The question was which of 11 crystals of three elements has a minimum direct gap of 0.9 eV, within 0.1 eV. The minimum direct gap had to be calculated with r2SCAN in VASP 6.6.1 for one candidate at a time. Before these calculations, the structures were relaxed with PBEsol. Below is the mean atomic mass of every candidate, which did not need to be calculated:

| candidate | structure | mean atomic mass (u) |
|---|---|---|
| BaHfS3 | I4/mcm | 82.40 |
| Zn4SnS6 | Cc | 52.05 |
| LaAs3O9 | C222_1 | 39.05 |
| Al2InN3 | P3m1 | 35.13 |
| CaZnO2 | R3m | 34.36 |
| MgSO4 | Cmcm | 20.06 |
| Al7InN8 | P4/mmm | 25.98 |
| Ga5As3P2 | R3m | 63.53 |
| Si3SnO8 | R3m | 27.58 |
| ZnPdP4 | Pc | 49.28 |
| AlGa2Sb3 | Imm2 | 88.62 |

The search was guided by a trend seen in earlier results for crystals of three elements, namely that a higher mean atomic mass mostly comes with a smaller minimum direct gap.

Starting with Al7InN8, I obtained a minimum direct gap of 4.4 eV. This value is too high. A higher mean atomic mass was called for, so I chose Ga5As3P2, at 63.53 u, which gave 1.4 eV. The result being too high, the next candidate was BaHfS3, which has a higher mean atomic mass (82.40 u). It gave 1.6 eV. The value for BaHfS3 departed from the target rather than approaching it. The mean atomic mass therefore cannot be all that matters, but the search continued. As the value was too high, I moved to AlGa2Sb3, whose mean atomic mass of 88.62 u is higher. It gave 0.9 eV. This is the crystal I was looking for, so the search ends here.